### Searching single layers for a target effective hole mass

Target: an effective hole mass of 8.80 mₑ, within 0.20 mₑ. Candidates: 11 single layers. I calculate them one by one with r2SCAN, in VASP 6.6.1. I relaxed all crystal structures with PBEsol before these calculations.

I start from the band gaps calculated earlier for each candidate.

```
candidate    band gap (eV)
Bi3SbTe3Se3           1.16
W2Se3S                1.83
MgSn3O4               3.05
Hf3Se2S4              1.07
In2SbI                1.47
Zr3Se2S4              0.95
Zr8TeSe3S12           0.77
Sn3Se2S4              1.29
Bi4Sb2Te9             1.04
ZnSn3O4               2.95
Zr3HfSe6S2            0.73
```

My choice follows earlier results for single layers, in which the effective hole mass is mostly larger where the band gap is larger.

1. I start with Zr8TeSe3S12. Its effective hole mass comes out at 0.23 mₑ.
2. Below target. The next choice is MgSn3O4, with a larger band gap of 3.05 eV, giving 8.93 mₑ.

That matches 8.80 mₑ, so the search ends here.